The task is to find, among 16 crystals of three elements, one with a Debye temperature of 496 K, within 10 K. Candidates are calculated one after another with PBEsol in VASP 6.6.1.

The volume per atom of each candidate is known from earlier calculations and is listed in the table below.

```
candidate         structure  volume per atom (Å³)
Cd3TeS2                P3m1                 27.71
AlInBi2               P-4m2                 34.86
YGaO3      cubic perovskite                 10.90
Ta2CoNi                Pmmm                 13.74
Ga4SeS3                  Pm                 22.77
LiBiF6                  R-3                 13.64
NaLiCl2              P4/mmm                 19.40
Al2InAs3               Imm2                 24.51
Cs2HgTe2               Pbam                 46.90
SrCa2S3               P-3m1                 23.80
GaInP2                 P3m1                 22.68
LiFeN                P6_3mc                 10.46
Cs2PdCl6              Fm-3m                 29.22
Cd2Sb2O7              Fd-3m                 12.51
ZnPb2Te3              P-3m1                 29.55
TaVW2                P4/mmm                 15.44
```

Earlier results for crystals of three elements show that those with a larger volume per atom mostly have a lower Debye temperature, and we use this to guide the choice. TaVW2 is the first candidate. Its result is 306 K. Because the last result is too low, the next choice is LiFeN, a crystal with a smaller volume per atom (10.46 Å³). It gives 515 K. We next take YGaO3, whose volume per atom of 10.90 Å³ is closest to the linear estimate of 10.91 Å³ from the last two results. It gives 618 K. The result for YGaO3 moved away from the target, against the rule of thumb, so the volume per atom is not the only factor. We continue the search. Because the last result is too high, the next choice is Ta2CoNi, a crystal with a larger volume per atom (13.74 Å³). It gives 281 K. A linear estimate from the last two results places the target near a volume per atom of 11.93 Å³. The nearest remaining candidate is Cd2Sb2O7 (12.51 Å³), which yields 500 K. The result is within the tolerance, so this is the crystal we were looking for.